Which of 14 crystals that contain iridium has a density of 13.843 g/cm³, within 0.300 g/cm³? To answer this, PBEsol calculations in VASP 6.6.1 were run for one candidate at a time.

For all candidates, the mean atomic mass was known beforehand:

| candidate | mean atomic mass (u) |
|---|---|
| NdIrGe3 (I4mm) | 111 |
| IrRu3Se8 (R-3) | 94 |
| Pt3IrSi4 (Cm) | 111 |
| IrS2 (rutile) | 85 |
| NiPtIr2Ge4 (Pm) | 116 |
| LaIr3B2 (P6/mmm) | 123 |
| Pd2Ir2SiGe (P-6m2) | 116 |
| Ni3IrSi4 (Cc) | 60 |
| CoIr (P-3m1) | 126 |
| NiIrAs (P4/nmm) | 109 |
| Zr4CoIr3Sb4 (P-43m) | 124 |
| GaFe2Ir (Heusler) | 93 |
| NiIrSi4 (R-3m) | 61 |
| Ir3RuSi8 (Cmmm) | 75 |

Earlier results for crystals that contain iridium showed that those with a higher mean atomic mass mostly had a higher density. This trend guided the choice of candidates.

Candidate 1, CoIr, gave a density of 16.682 g/cm³.

Too high. A lower mean atomic mass was sought, and NiIrAs, at 109 u, gave 13.724 g/cm³.

The result for NiIrAs, 13.724 g/cm³, met the target of 13.843 g/cm³. The search ended after two runs.